## Finding the share of Li replaced by Cs that gives LiF (rock salt) a set lattice parameter a

We calculate the lattice parameter a of LiF (rock salt) with PBEsol in VASP 6.6.1 at several values of the share of Li replaced by Cs until it equals 5.25 Å within 0.08 Å. Only the settings 0, 25, 50, 75 and 100 % are available for runs.

Start at 0 %, which gives 4.00 Å. With the extreme setting the value is too low, which leaves settings on one side only. 25 % comes next and gives 5.10 Å.

Still short of the target, so the next run goes further, to 50 %, and gives 5.51 Å. Between neighbouring settings 25 % and 50 % the result passes 5.25 Å without coming within the tolerance. Best: 25 %, 5.10 Å. Interpolated estimate: about 34 %.